**Finding the pressure that gives TiCu4S4 (I-42m) the wanted volume per atom**

The question addressed here is at which pressure the volume per atom of TiCu4S4 (I-42m) reaches 15.200 Å³, within 0.100 Å³, and calculations with Quantum ESPRESSO 7.5 at the PBEsol level are used to answer it. It should be kept in mind that the available settings are limited to 0, 5, 10 and 20 GPa.

The opening run is made at 20 GPa and returns 14.331 Å³. The result so far was too low, and since pressure lowers the volume per atom, the next run used 5 GPa, which gave 15.836 Å³.

A straight line through the last two runs reaches the target at about 11.3 GPa, and the nearest available setting, 10 GPa, gives 15.237 Å³. This value is within the tolerance of the target, so no further runs were needed, and the search was complete after three runs.

The following table gathers all of the runs just described, kept in their original sequence.

| pressure (GPa) | volume per atom (Å³) |
|---|---|
| 20 | 14.331 |
| 5 | 15.836 |
| 10 | 15.237 |